The question here is which of the 12 crystals that contain gallium comes to an estimated Vickers hardness of 6.85 GPa, to within 0.20 GPa. Calculations are done one candidate at a time, with PBEsol in VASP 6.6.1.

Values of volume per atom from earlier calculations are listed for every candidate below.

| candidate | structure | volume per atom (Å³) |
|---|---|---|
| Ga4SbAs3 | P3m1 | 24.13 |
| Ga3InSbAs3 | Cm | 25.50 |
| GaB3Sb4 | Amm2 | 20.39 |
| Al3GaSbAs3 | Pmm2 | 24.39 |
| GaInSbAs | Pmm2 | 28.39 |
| GaIn3As4 | P-43m | 26.81 |
| Ga2InP3 | P3m1 | 21.80 |
| Al2Ga2Sb3As | P-4m2 | 27.45 |
| AlGa2N3 | I-4m2 | 11.06 |
| GaIn3SbP3 | Amm2 | 26.09 |
| Al2Ga2InP5 | Imm2 | 21.22 |
| AlGa2In2As5 | R3m | 24.91 |

Earlier work on crystals that contain gallium suggests that their volumes per atom and estimated Vickers hardnesses mostly move in opposite directions, a larger volume per atom going with a lower estimated Vickers hardness. That guided the selection here.

First candidate: Ga3InSbAs3, 5.00 GPa.

As the result falls short of the target, the next candidate has a smaller volume per atom. Ga4SbAs3 (24.13 Å³) yields 5.62 GPa.

Draw a straight line through the last two results. It reaches the target near a volume per atom of 21.41 Å³. The closest remaining candidate is Al2Ga2InP5 (21.22 Å³), and it gives 6.76 GPa.

The result lies within the tolerance, which makes this the crystal being looked for.